Calculations with PBE+U in VASP 6.6.1 are used to find, among 11 crystals of space group Pnma, one whose maximum atomic spin moment is 2.88 μB within 0.20 μB. Candidates are taken one at a time. Earlier calculations provide the volume per atom of every candidate, as listed in the following table.

| candidate | volume per atom (Å³) |
|---|---|
| SrVInO4 | 12.8 |
| LiMnAsO4 | 12.1 |
| TiTlFeO4 | 13.2 |
| GdOsB2 | 12.8 |
| NaNiPO4 | 12.3 |
| GdVTlO4 | 15.3 |
| Gd2AlGe3 | 21.8 |
| EuGaPd2 | 20.2 |
| CrAsO4 | 11.9 |
| LaCrO3 | 12.3 |
| EuY2Se4 | 27.9 |

Among crystals of space group Pnma, a larger volume per atom has mostly gone with a larger maximum atomic spin moment in earlier results, and the choice of candidates is guided by this.

The search starts with Gd2AlGe3, which gives 6.95 μB. Too high, so the search moves to a smaller volume per atom. CrAsO4, at 11.9 Å³, yields 2.94 μB. The search therefore ends here, after two runs, with this crystal as the answer.